### A target effective electron mass among crystals that contain oxygen

The search covers 14 crystals that contain oxygen and seeks an effective electron mass of 0.529 mₑ, within 0.070 mₑ. Each step is one PBEsol calculation in Quantum ESPRESSO. Known minimum direct gaps of the candidates, from earlier calculations:

| candidate | minimum direct gap (eV) |
|---|---|
| LiTaGeO5 (C2/c) | 3.8 |
| SnSiO4 (C2) | 3.0 |
| Sr6GeO8 (Fm-3m) | 1.9 |
| SrHfAl2O6 (P4/mmm) | 2.8 |
| LaScO3 (R3c) | 4.2 |
| Li4Ti2SiSnO10 (P-4m2) | 3.4 |
| Al3GaO6 (R3) | 4.9 |
| K3BrO (Pm-3m) | 0.9 |
| Cs6Cl4O (R-3c) | 2.3 |
| Li2SiO3 (Cmc2_1) | 5.6 |
| SrMgSO (R3m) | 2.2 |
| KLaSn2O6 (I-42m) | 1.7 |
| Na2TaNbO6 (P4/m) | 2.3 |
| SiGeAs2O (Cc) | 1.0 |

Earlier results for crystals that contain oxygen show that those with a larger minimum direct gap mostly have a larger effective electron mass. This guides the choice.

SrMgSO is calculated first and gives 0.304 mₑ. The value falls short of the target, so the choice moves to a larger minimum direct gap. SrHfAl2O6 (2.8 eV) gives 0.552 mₑ. This crystal meets the target 0.529 mₑ, and the search ends.